Change in volume per atom of ZnS (zinc blende) as a function of pressure

The aim is the pressure at which ZnS (zinc blende) has a change in volume per atom of -6.2 %, within 0.4 %. Runs with CHGNet 0.3.0 in the chgnet package are used to find it. The available settings are limited to 3, 6, 9 and 12 GPa.

A first calculation at 9 GPa yields -8.9 %. The first value falls short of the target. A run at 3 GPa is needed to show the direction and yields -3.3 %. A linear estimate points to roughly 6.1 GPa, so the next run is at the nearest setting, 6 GPa. It gives -6.1 %. The value is close enough to the target, so no further run is needed. The search took three runs.